# Selecting from crystals that contain nitrogen by minimum direct gap

From a set of 8 crystals that contain nitrogen, a crystal with a minimum direct gap of 2.343 eV, within 0.100 eV, is to be found. For this, PBE calculations in CP2K are carried out on one candidate after another. All calculations used structures that had previously been relaxed with PBEsol. The mean atomic mass is already known for each candidate and is listed in the following table.

```
candidate         mean atomic mass (u)
YAl3N4 (Pm-3m)                   28.23
Ge5SnN8 (R-3m)                   42.42
InAlN2 (R3m)                     42.45
Hf2SiN4 (Imma)                   63.01
Al3GaB2N6 (P1)                   21.36
Ba2ZrHfN4 (P4mm)                 75.05
Si3N4 (P31c)                     20.04
CaInTlN2 (Cm)                    77.46
```

Earlier results show a trend for crystals that contain nitrogen: those with a higher mean atomic mass mostly have a smaller minimum direct gap. Candidates are chosen with this in mind. The first calculation concerns YAl3N4. Its minimum direct gap comes out at 1.477 eV. This is below the target, so a crystal with a lower mean atomic mass is taken next. The choice is Si3N4, whose mean atomic mass is 20.04 u, and it gives 4.810 eV. On a linear estimate from the last two results, the target corresponds to a mean atomic mass of about 26.10 u. The nearest remaining candidate is Al3GaB2N6, with 21.36 u. It gives 4.549 eV. This concludes the search without a suitable crystal. The computed values, read together with the search rule, indicate that the wanted mean atomic mass lies between 21.36 u and 28.23 u. The list of untried candidates contains none in that range. The nearest result was 1.477 eV, found for YAl3N4.